**Finding the right share of N replaced by S for a target gap between filled and empty levels in SiGeN2O (P2_1)**

For SiGeN2O (P2_1), I searched for the share of N replaced by S that sets its gap between filled and empty levels to 3.8 eV, within 0.2 eV, using PBEsol in VASP. Only the following settings could be computed: 0, 8.33, 12.5 and 25 %.

I started at 25 % and got 0.0 eV.

Because I had started at an extreme setting and fallen short, there was only one direction left to go. I moved to 8.33 % and obtained 0.5 eV.

I moved the right way but fell short, so next came 0 %, which gives 3.8 eV.

This is within the tolerance, so the search is over.

Laid out in one place, and in the order in which they were made, the runs look like this.

| share replaced (%) | gap between filled and empty levels (eV) |
|---|---|
| 25 | 0.0 |
| 8.33 | 0.5 |
| 0 | 3.8 |